## Selecting from crystals of space group P4/nmm by their degrees of spin polarisation near the Fermi level

The search concerns 11 crystals of space group P4/nmm, and the goal is a degree of spin polarisation near the Fermi level of 27.4 %, within 2.0 %. With PBE in Quantum ESPRESSO 7.5, the candidates are calculated one at a time.

Earlier calculations give the volume per atom of each candidate, as listed in the following table.

| candidate | volume per atom (Å³) |
|---|---|
| LaCrPO | 17.71 |
| LiFeAs | 14.62 |
| NiPd | 13.22 |
| NiPt | 13.37 |
| CrBiPO | 17.07 |
| MnAlGe | 14.95 |
| CoCu | 11.43 |
| VMnP | 12.11 |
| CoAg | 14.50 |
| CaMnSi | 20.03 |
| NiCu | 11.36 |

Earlier results for crystals of space group P4/nmm show that those with a larger volume per atom mostly have a lower degree of spin polarisation near the Fermi level. This trend guides the choice of candidates.

For CrBiPO, the first candidate, the calculation gives 24.0 %.

The result lies below the target. The next candidate therefore has a smaller volume per atom, namely MnAlGe at 14.95 Å³, and gives 6.5 %.

Contrary to the rule of thumb, MnAlGe lies further from the target than the previous candidate. The volume per atom alone does not decide the outcome, and the search goes on. With the last value too low, VMnP is taken next, as its volume per atom (12.11 Å³) is smaller. The calculation yields 28.8 %.

Since this falls within the tolerance, the search is complete and this crystal is the answer.